To find the pressure that brings the density of InCuH2O2 (P-4m2) to 5.621 g/cm³ within 0.030 g/cm³, runs with PET-MAD-S 1.6 in UPET are made at several settings. Runs could be performed at 0, 2, 4, 6 and 8 GPa and at no other settings.

At 0 GPa, the first run yields 5.345 g/cm³. The value so far was too low. Since pressure raises the density, the next run moved to 4 GPa, which gave 5.622 g/cm³. That result is within the tolerance, and no further runs were needed.